This section asks what biaxial strain in the (001) plane brings the effective electron mass of ZrHfTi2O8 (P-1) to 0.980 mₑ. A tolerance of 0.007 mₑ applies, and the calculations use PBE in ABINIT. No settings other than -2, -1, 0 and +1 % can be run.

A first run at +1 % gives 1.068 mₑ. The first run used an extreme setting, and its value was too high. Only settings on one side therefore remain. The next run uses 0 %. It gives 1.029 mₑ. A linear estimate based on the two most recent runs gives about -1.3 %. The nearest setting available is -1 %, and the result there is 0.993 mₑ. The last change brought the value closer without reaching the target. A further step to -2 % gives 0.960 mₑ. A linear interpolation between the results for -2 % and -1 % reaches the target of 0.980 mₑ at about -1.4 %. That point lies between two available settings. Neither of them meets the tolerance. The closest result is 0.993 mₑ, for -1 %.